For NaAu2 (cubic Laves), runs with PBE in the unnamed plane-wave code were used to locate the biaxial strain in the (001) plane that gives a mean nearest-neighbour distance of 2.954 Å ± 0.002 Å. Results exist for the settings -1.5, -1, -0.5 and 0 % only. Intermediate settings were not computed.

A first calculation at 0 % gives 2.969 Å. As stretching a crystal usually moves its atoms apart, and the value obtained so far was too high, the search continued with -1 %. The result was 2.941 Å. On a straight line through the last two results, the target lies at approximately -0.54 %. At -0.5 %, the closest available setting, the value is 2.955 Å. With this result the target of 2.954 Å is met within the tolerance, and the search ends.

All of the runs described in this section appear in the table below, ordered as they were performed.

| strain (%) | mean nearest-neighbour distance (Å) |
|---|---|
| 0 | 2.969 |
| -1 | 2.941 |
| -0.5 | 2.955 |